The strain along [0001] under uniaxial stress at which Zn2TeSe (P3m1) reaches a target volume per atom

At which strain along [0001] under uniaxial stress does the volume per atom of Zn2TeSe (P3m1) come to 26.849 Å³, within 0.020 Å³? We determine this with SevenNet-l3i5 in SevenNet. The available settings are 0, +1, +2 and +3 %, and no others.

Our first run uses 0 % and returns 26.704 Å³. So far the result is too low, and stretching a crystal usually gives it more volume. The search therefore continues with +2 % and obtains 26.980 Å³. A straight line through the last two runs reaches the target at about +1.1 %. The nearest available setting is +1 %, and it gives 26.841 Å³. This is close enough to the target of 26.849 Å³, which ends the search after three runs.